A target volume per atom among crystals that contain oxygen

The question is which of 8 crystals that contain oxygen has a volume per atom of 12.747 Å³, within 0.200 Å³. We calculate the volume per atom with LDA in VASP, one candidate at a time. The mean atomic mass of every candidate is known in advance, so here it is.

```
candidate    structure  mean atomic mass (u)
Hf3GeO8           Immm                    61
VO           rock salt                    33
Hf3TiO8          P-4m2                    59
PbGeO3              Cm                    66
Sc3GaO6            R-3                    30
TaPb2BiO6       P4/mmm                    90
Ba2GaInO4F2     I4/mmm                    56
CaMnO3            Pnma                    29
```

For crystals that contain oxygen, the mean atomic mass and the volume per atom have mostly risen together in earlier results: a higher mean atomic mass, a larger volume per atom. That tells us where to look next. For the first run we take TaPb2BiO6 and get 14.641 Å³. The result is above the target, so we pick a crystal with a lower mean atomic mass, namely Hf3GeO8 at 61 u, and get 11.424 Å³. Fitting a straight line through the last two results gives a mean atomic mass near 73 u. We pick PbGeO3, at 66 u, the nearest one left, and get 14.300 Å³. So where does that leave us? Going by the results so far and the rule we used to steer the search, the crystal we want should have a mean atomic mass somewhere between 61 u and 66 u. None of the candidates we haven't tried yet falls in that window. The closest we got was Hf3GeO8, at 11.424 Å³, so after three runs this is where the search ends without a match.